**A target minimum direct gap among crystals of space group P2_1/c that contain oxygen**

This search goes through 10 crystals of space group P2_1/c that contain oxygen one at a time, calculating the minimum direct gap with HSE06 in VASP, until one reaches 5.239 eV within 0.100 eV. The crystal structures had been relaxed beforehand with PBEsol.

The candidates with their known mean atomic mass:

```
candidate  mean atomic mass (u)
MgAlPO5                      20
MgSc2ZrO6                    30
ZrO2                         41
CaSc2ZrO6                    32
SrSc2ZrO6                    36
LiBO2                        12
PbSe2O5                      56
BaSc2ZrO6                    41
LaTaO4                       64
HfO2                         70
```

For crystals of space group P2_1/c that contain oxygen, earlier results show that a higher mean atomic mass mostly goes with a smaller minimum direct gap. The choice of candidate follows this. The search starts with PbSe2O5, giving 4.283 eV. The value is too low, so the next candidate, ZrO2, has a lower mean atomic mass (41 u). It yields 5.291 eV. At 5.291 eV, ZrO2 meets the target, and the search needed two runs.